**Which biaxial strain in the (0001) plane gives the target volume per atom in ZnCdTe2 (P3m1)**

Which biaxial strain in the (0001) plane gives ZnCdTe2 (P3m1) a volume per atom of 32.60 Å³, within 0.05 Å³? This is found by calculation, with PBE in VASP. No setting other than -1, -0.5, 0, +0.5 and +1 % can be run.

The first run, at 0 %, gives 32.83 Å³. -1 % is tried next because the value so far is too high and stretching a crystal usually gives it more volume. The result is 32.37 Å³. A straight line through the two latest points meets the target at roughly -0.50 %. Next is -0.5 %, the nearest available, giving 32.60 Å³. That is within the tolerance, so the search ends here.

Summary of every run, earliest first.

| strain (%) | volume per atom (Å³) |
|---|---|
| 0 | 32.83 |
| -1 | 32.37 |
| -0.5 | 32.60 |